Screening crystals of three elements for a target mean nearest-neighbour distance

Which of 13 crystals of three elements has a mean nearest-neighbour distance of 2.24 Å, within 0.04 Å? We calculate the mean nearest-neighbour distance one candidate at a time with PBE in VASP 6.6.1. The candidates and their known mean atomic mass are as follows.

| candidate | structure | mean atomic mass (u) |
|---|---|---|
| GdH3O3 | P6_3/m | 29.8 |
| NaPt3C | P6/mmm | 124.0 |
| LaTeBr | Pnma | 115.5 |
| Hf3C2N | Immm | 95.6 |
| MgZn3S4 | P-43m | 43.6 |
| W2MoS9 | Cmmm | 62.7 |
| SiGe2Pb | I-42d | 95.1 |
| TlAgTe | Pnma | 146.6 |
| Ti3SnO8 | R-3 | 32.5 |
| TiWO2 | P-6 | 65.9 |
| Au7SiGe | P3m1 | 164.4 |
| TiWC2 | P4/mmm | 63.9 |
| MnGa2Se4 | I-42m | 72.9 |

Earlier results for crystals of three elements show that those with a higher mean atomic mass mostly have a larger mean nearest-neighbour distance, which guides our choice among them. Starting with GdH3O3, we obtain a mean nearest-neighbour distance of 1.19 Å. The result is below the target. Next is NaPt3C, with a higher mean atomic mass of 124.0 u, giving 2.25 Å. That matches the target of 2.24 Å, so this is the crystal sought.